# The biaxial strain in the (010) plane at which FeNiPdPt (Pmmm) reaches a target strain normal to the plane

The aim is to find the biaxial strain in the (010) plane at which the strain normal to the plane of FeNiPdPt (Pmmm) reaches 0.829 %, to within 0.200 %. The strain normal to the plane is calculated with PBEsol in VASP. Calculations are available only at the following settings: -1.5, -0.75, +0.75 and +1.5 %.

At +1.5 %, the first run yields -1.728 %.
As the result to date is too low, and because a crystal that is stretched in a plane usually gets thinner across it, the search moves to +0.75 %. This gives -0.862 %.
On a straight line through the two latest runs, the target falls at about -0.71 %. At -0.75 %, the nearest setting, the value is 0.851 %.
The result agrees with the target of 0.829 % within the tolerance, so the search stops here.